Calculations with PBE in GPAW are used to determine the share of S replaced by Se at which the formation energy of ZrHf3S8 (single layer) equals -1.44 eV/atom, within 0.01 eV/atom. It is assumed that runs are possible at 0, 12.5, 62.5, 75 and 100 % and at no other settings.

The first run, at 100 %, gives -1.35 eV/atom. The first run is made at an extreme setting and yields a value that is too high. The remaining settings all lie on one side of it, so 62.5 % is chosen next. The result is -1.44 eV/atom. The result agrees with the target within the tolerance, so the search is stopped after two runs.